**Searching among crystals of space group Fm-3m for a given volume per atom**

This section seeks, among 13 crystals of space group Fm-3m, a crystal whose volume per atom equals 23.17 Å³ to within 0.40 Å³, with each candidate calculated in turn using PBE as implemented in VASP 6.6.1.

The search can draw on the mean atomic mass, known for every candidate and set out in the table below.

```
candidate,mean atomic mass (u)
La2RuP6,63
Ti6C,43
SbS3,54
LiPS3,27
Fe3Cl,51
RuB3,33
Sn3H,89
TaSi6,50
YGe6,75
Cs2AgSbF6,61
MoBi3,181
BeRuF6,28
ZnSe7,77
```

Earlier results for crystals of space group Fm-3m show that those with a higher mean atomic mass mostly have a larger volume per atom, and this trend guides the choice of candidates. The search begins with Cs2AgSbF6, whose volume per atom comes out as 20.95 Å³. This falls short of the target, and the search therefore turns to a crystal with a higher mean atomic mass, namely YGe6 (75 u). Its result is 21.42 Å³. The result lies below the target, so the next candidate should have a higher mean atomic mass. This is Sn3H, whose mean atomic mass is 89 u, and it yields 23.34 Å³. This crystal is therefore the one that was sought, and the search ends here.